The target is a formation energy of −2.911 eV/atom, with a tolerance of 0.060 eV/atom, among 12 crystals that contain tungsten. Each candidate is calculated in turn with r2SCAN in the unnamed plane-wave code. Earlier calculations give the mean nearest-neighbour distance for every candidate, as listed here.

| candidate | structure | mean nearest-neighbour distance (Å) |
|---|---|---|
| NbW2Si6 | C222 | 2.546 |
| V3Ir4W | Imm2 | 2.507 |
| WSi2 | I4/mmm | 2.590 |
| WMoSi4 | Cmmm | 2.585 |
| Al10WMo | P321 | 2.734 |
| V3WSi2C2 | P3m1 | 2.173 |
| HfTiNbWO8 | Pm | 1.989 |
| Zr2WN3 | P-3m1 | 2.231 |
| TaWGe | I4mm | 2.758 |
| W3Mo4 | R-3m | 2.705 |
| Cu2PtW | P4/mmm | 2.647 |
| TiWSi2Ge2 | F222 | 2.530 |

Among crystals that contain tungsten, a larger mean nearest-neighbour distance has mostly gone with a higher formation energy in earlier results, and the search uses this as a guide.

1. The first candidate is TaWGe, and its formation energy comes out as 0.066 eV/atom.
2. That is too high, so a crystal with a smaller mean nearest-neighbour distance comes next: HfTiNbWO8, with 1.989 Å. It gives −2.893 eV/atom.

With this result, the search has found its crystal.